The task here is to find the biaxial strain in the (0001) plane that brings the volume per atom of Pb3Se2S (P-3m1) to 27.55 Å³, with a tolerance of 0.04 Å³. The answer comes from calculations with PBEsol using GPAW. Calculations are available only at the following settings: -1.5, -0.75, 0, +0.75 and +1.5 %.

At 0 %, the first calculation gives 27.35 Å³. The value so far is too low. Since stretching a crystal usually gives it more volume, the next setting should lie on the side this indicates, so we try +0.75 %. It gives 27.54 Å³. The search therefore ends after two runs, since the result is within the tolerance.